**AlSb (wurtzite): finding the biaxial strain in the (0001) plane that gives the wanted density**

Our target is a density of 3.97 g/cm³ for AlSb (wurtzite), within 0.01 g/cm³. We vary the biaxial strain in the (0001) plane and calculate each setting with optB88-vdW in CP2K 2026.2. We restrict the search to 0, +0.75, +1.5 and +2.25 %, since the setup allows runs at these settings only.

We start at 0 % and get 4.09 g/cm³. The result so far is too high. Since stretching a crystal usually lowers its density, the search moves to +1.5 %, which gives 3.99 g/cm³.

We move in the right direction but fall short, so the next run is at +2.25 %, further on. It yields 3.94 g/cm³. The target of 3.97 g/cm³ lies between the results for +1.5 % and +2.25 %, two neighbouring settings, but neither result falls within the tolerance. The closest is +1.5 %, with 3.99 g/cm³. A straight line between the two results reaches the target at about +1.80 %.